### Finding which of the crystals of three elements reach a wanted effective hole mass

An effective hole mass of 0.438 mₑ, within 0.100 mₑ, is the target. The 12 candidates are crystals of three elements, and each is calculated individually with PBEsol+U in VASP 6.6.1. The table below lists the minimum direct gap for each candidate. The values come from earlier calculations.

| candidate | structure | minimum direct gap (eV) |
|---|---|---|
| Mg3Cd2O5 | I4/mmm | 2.07 |
| MgZnO2 | P-6m2 | 2.79 |
| ZnSiN2 | P3m1 | 1.13 |
| MgAs2O6 | C2/m | 2.54 |
| Ti3GeO8 | P2/m | 1.93 |
| FeAsI | Pmn2_1 | 0.90 |
| Mg3Sn2O5 | I4/mmm | 1.16 |
| Pb2SeS | P3m1 | 1.05 |
| ZnSiO3 | Imm2 | 3.28 |
| LiCoO2 | R-3m | 2.54 |
| FePI | Pmn2_1 | 0.99 |
| ZnSiAs2 | I-42d | 1.05 |

Among crystals of three elements, a larger minimum direct gap mostly goes with a larger effective hole mass, as earlier results show. The search uses this to choose the next candidate.

Beginning with Mg3Sn2O5, the calculated effective hole mass is 0.856 mₑ. Since the result lies above the target, a crystal with a smaller minimum direct gap is taken next: FeAsI, at 0.90 eV, which gives 0.461 mₑ. The result meets the target of 0.438 mₑ within the tolerance. This crystal is the one sought, and the search ends after two runs.